Searching among crystals of space group I4/mcm for a particular band gap

Using r2SCAN in GPAW, I searched 8 crystals of space group I4/mcm for a band gap of 2.643 eV, within 0.100 eV, one calculation at a time.

Before choosing, it helps to look at the formation energy of the candidates, which earlier calculations have already supplied. The table below gathers them.

\begin{tabular}{lr}
\hline
candidate & formation energy (eV/atom) \\
\hline
KInTe2 & -0.8916 \\
YTlSe2 & -1.3686 \\
RbInTe2 & -0.9054 \\
WAs2 & 0.1462 \\
K4PbTe3 & -0.9521 \\
NaInTe2 & -0.7440 \\
CsHF2 & -2.4074 \\
NiMo2 & 0.0886 \\
\hline
\end{tabular}

To pick the next candidate, I leaned on a pattern seen in earlier results for crystals of space group I4/mcm: where the formation energy is higher, the band gap is mostly smaller.

I started with WAs2, which gives 0.000 eV. The result is below the target, so I picked K4PbTe3, whose formation energy is lower at −0.9521 eV/atom. It gives 1.349 eV. Falling short of the target, I turned to a crystal with a lower formation energy, YTlSe2 at −1.3686 eV/atom. It gives 1.608 eV. The value is too low, so the next candidate has a lower formation energy: CsHF2, at −2.4074 eV/atom, giving 7.317 eV. So the trail goes cold. The rule behind my search, read together with the values already in hand, points to a formation energy somewhere from −2.4074 eV/atom to −1.3686 eV/atom. None of the untried crystals has one there. Of everything I computed, YTlSe2 came nearest, with 1.608 eV.